At which biaxial strain in the (0001) plane does the volume per atom of Li7Mg (P-6m2) come to 20.90 Å³, within 0.04 Å³? This question is addressed by MEAM calculations performed with LAMMPS. The settings considered here are limited to 0, +0.8, +1.6 and +2.4 %.

Starting at 0 %, we obtain 20.63 Å³. The result to date is too low. It is established that stretching a crystal usually gives it more volume, so the search continues with +0.8 %, for which a value of 20.87 Å³ is obtained. This value meets the target within the tolerance, and no further calculations are required.